**Finding the strain along [1-100] under uniaxial stress that gives Ga2TeSe (P-6m2) a wanted volume per atom**

The aim is to find the strain along [1-100] under uniaxial stress at which Ga2TeSe (P-6m2) has a volume per atom of 25.96 Å³, to within 0.02 Å³. Runs are made with PBEsol+D3(BJ) in SIESTA 5.4.2. The calculations are limited to -1.6, -0.8, 0, +0.8 and +1.6 %, and no other settings are possible.

A first calculation at +0.8 % gives 26.27 Å³. The value so far is too high. Since stretching a crystal usually gives it more volume, the next setting should lie on the side that corrects this, so the next run uses −0.8 %. It gives 26.07 Å³. Drawing a straight line through the last two points puts the target near −1.68 %. We run at −1.6 %, the closest setting, and get 25.96 Å³. This is within the tolerance, so the search stops here.